## Finding the biaxial strain in the (111) plane at which BN (zinc blende) has a desired maximum zone-centre phonon frequency without LO shift

To establish the biaxial strain in the (111) plane at which the maximum zone-centre phonon frequency without LO shift of BN (zinc blende) equaled 1096.67 cm⁻¹ to within 3.00 cm⁻¹, a series of PBEsol calculations was run in Quantum ESPRESSO. Only the settings -1.5, 0, +1.5 and +3 % were available for the calculations.

A first calculation was performed at 0 % and yielded 1046.66 cm⁻¹. With the value below the target and only one run available, the direction was unknown. A second run at +1.5 % gave 1044.21 cm⁻¹. Since the last change led away from the target, we reversed the direction to -1.5 % and obtained 1098.69 cm⁻¹. With this value within the tolerance, the search ended.

The following table records every run described above, in chronological order.

| strain (%) | max. phonon at Γ, no LO shift (cm⁻¹) |
|---|---|
| 0 | 1046.66 |
| 1.5 | 1044.21 |
| -1.5 | 1098.69 |